The question is which pressure brings the lattice parameter a of Y2PTe2S (P-3m1) to 3.8813 Å within 0.0070 Å. I calculate this with PET-OMat-S in UPET. I can give results for 0, 2, 4 and 8 GPa only, since these are the settings at which runs are possible.

The run at 4 GPa comes first and gives 3.8451 Å.

Because pressure usually shortens the lattice parameters and the current value is too low, the next setting to try is 2 GPa. It gives 3.8842 Å.

It meets the target of 3.8813 Å within the tolerance, so I made no further runs.